Choice of thickness of a film with (110) faces to reach a specified density of states near the Fermi level for YCu (CsCl type)

This section determines, by PBEsol calculations in VASP 6.6.1, the thickness of a film with (110) faces that brings the density of states near the Fermi level of YCu (CsCl type) to 0.860 states/eV per atom with a tolerance of 0.020 states/eV per atom. It should be borne in mind that the workflow permits runs at 4.8, 7.3, 9.7 and 12.1 Å alone.

A first calculation at 9.7 Å returns 0.828 states/eV per atom. That is too low, but which way to go is not yet known from one run. A trial at 4.8 Å gives 1.155 states/eV per atom.

The target therefore lies between the results at 4.8 Å and 9.7 Å, so the next run is at 7.3 Å, between the two. It gives 0.873 states/eV per atom. That lies within tolerance of the target of 0.860 states/eV per atom, and the search stops after three runs.

The following table sets out all of the runs above, in the order in which they were performed.

| thickness (Å) | DOS within 0.2 eV of the Fermi level (states/eV per atom) |
|---|---|
| 9.7 | 0.828 |
| 4.8 | 1.155 |
| 7.3 | 0.873 |